## Setting the band gap of Hf2SiGeO8 (I-4): a search over pressure

The question is which pressure brings the band gap of Hf2SiGeO8 (I-4) to 4.62 eV, within 0.01 eV. Calculations with LDA in SIESTA 5.4.2 answer it. The calculations use structures relaxed earlier with PBEsol. The available settings are limited to 0, 3, 6 and 12 GPa.

At 0 GPa the result is 4.38 eV. The first run used the setting at one end of the range, and its value came out too low. That leaves only the settings on one side, so 6 GPa is tried next. It gives 4.51 eV. A straight line through the last two runs reaches the target at about 11.1 GPa. The nearest available setting, 12 GPa, gives 4.62 eV. The target is 4.62 eV, and this result is within tolerance. The search ends after three runs.